Value of share of Zn replaced by Mg giving a required lattice parameter c for Zn8TeSeS6 (Cm)

At which share of Zn replaced by Mg does the lattice parameter c of Zn8TeSeS6 (Cm) reach 6.973 Å, within 0.010 Å? Calculations with SevenNet-l3i5+D3(BJ) in SevenNet answer this. Calculations can be run at 0, 25, 62.5, 87.5 and 100 % only.

The first run, at 0 %, gives 6.756 Å. Run one, at the limit of the range, gave too low a value, which leaves the settings on one side. Of these, 62.5 % is next and yields 6.970 Å. This meets the target within the tolerance. The search ends after two runs.